Choosing the biaxial strain in the (001) plane that gives VMn2BiO7 (Cm) a wanted band gap

The task is to find the biaxial strain in the (001) plane that gives VMn2BiO7 (Cm) a band gap of 1.114 eV. The result may differ from the target by 0.020 eV. Each run uses LAK in VASP. The crystal structures had been relaxed beforehand with a different method, PBE. The available settings are limited to -2, -1, 0, +1 and +2 %.

The first setting tried is 0 %. The calculation gives 1.001 eV. The value so far is too low. The direction of change is not yet known. A run at -1 % is made to find it. It gives 1.066 eV. A straight line through the last two runs reaches the target at about -1.7 %. The nearest available setting is -2 %. It gives 1.128 eV. The result falls inside the tolerance. The search is complete.

The table below lists all runs described above, in the order in which they were made.

| strain (%) | band gap (eV) |
|---|---|
| 0 | 1.001 |
| -1 | 1.066 |
| -2 | 1.128 |